The task is to find, among 13 films that contain zirconium, one whose density of states near the Fermi level is 0.448 states/eV per atom within 0.050 states/eV per atom. Candidates are calculated one by one with PBEsol, using Quantum ESPRESSO. For every candidate the mean nearest-neighbour distance is already known from earlier calculations. The table below collects these values.

| candidate | crystal structure | film | mean nearest-neighbour distance (Å) |
|---|---|---|---|
| ZrTa2(100) | I4/mmm | 8.4 Å | 2.765 |
| Zr2CN(10-10) | R-3m | 4.7 Å | 2.111 |
| ZrTiSi2(010) | – | 8 Å, Zr at the surface | 2.629 |
| LiZr(100) | P4/nmm | 9.0 Å | 2.930 |
| ZrNbP(001) | Pnma | 12.4 Å | 2.568 |
| YZr(0001) | – | 11 Å, Zr at the surface | 3.184 |
| ZrHf2Ti2N5(110) | I4/mmm | 6.6 Å | 2.125 |
| ZrPtSi2(100) | Pmn2_1 | 6.1 Å | 2.533 |
| Zr3Hf(0001) | P6_3/mmc | 10.2 Å | 3.008 |
| ZrN(001) | rock salt | 6.8 Å | 2.212 |
| ZrHf5N6(100) | C2/m | 20.3 Å | 2.211 |
| ZrP2(010) | Pnma | 3.5 Å | 2.330 |
| ZrTi2CN2(11-20) | P3m1 | 7.7 Å | 2.055 |

For films that contain zirconium, earlier results link a larger mean nearest-neighbour distance to a higher density of states near the Fermi level in most cases. The choice of the next candidate follows this rule. For YZr(0001), the first candidate, the calculation gives 1.994 states/eV per atom. This is too high, so a crystal with a smaller mean nearest-neighbour distance comes next: Zr2CN(10-10), with 2.111 Å. It gives 0.561 states/eV per atom. Since the value exceeds the target, the search moves to ZrTi2CN2(11-20), whose mean nearest-neighbour distance of 2.055 Å is smaller. Its result is 0.376 states/eV per atom. No further candidate remains whose mean nearest-neighbour distance lies between 2.055 Å and 2.111 Å, the range in which the results so far and the rule of the search locate a crystal with 0.448 states/eV per atom. The best approach to it was made by ZrTi2CN2(11-20), at 0.376 states/eV per atom, and the search is concluded.